This search seeks the strain along [110] under uniaxial stress at which the density of Au2WS4 (P-42m) equals 7.035 g/cm³ within 0.006 g/cm³, computed with PBE+D3(BJ) in VASP 6.6.1. Calculations are available only at -3, -1.5, 0, +1.5 and +3 %.

The first run, at 0 %, gives 6.975 g/cm³.

The result so far is too low. Given that stretching a crystal usually lowers its density, -3 % is run next and yields 7.033 g/cm³.

This is within tolerance of the target, and no further runs are needed.